Among 13 crystals of three elements, we searched for one with a minimum direct gap of 1.362 eV, within 0.100 eV, calculating one candidate at a time with VASP at the r2SCAN level.

The previously known mean atomic masses of the candidates are collected in the following table.

```
candidate	structure	mean atomic mass (u)
HfInAu	half-Heusler	163.43
Rb3NbO8	I-42m	39.78
InHO2	Pmn2_1	36.96
ZnPbTe2	P-4m2	131.94
GaHO2	Pnnm	25.68
Al2In3Sb5	C2	100.72
Cd6TeS5	P31m	80.20
K2CdCl4	I4/mmm	47.49
LaTeCl	P4/nmm	100.65
AlPS4	I-4	31.03
Ga2InP3	Cmc2_1	57.86
Hf3Ge3N8	P-6	61.82
Na3SiH7	P4/mbm	9.46
```

Since earlier results for crystals of three elements show that a higher mean atomic mass mostly goes with a smaller minimum direct gap, the candidates are chosen with this in mind.

Calculated first, Hf3Ge3N8 has a minimum direct gap of 2.042 eV. As the result is too high, Cd6TeS5 was taken next because of its higher mean atomic mass, 80.20 u, and it gives 1.395 eV. Since this lies within the tolerance, this crystal is the one that was looked for, and two runs were needed in all.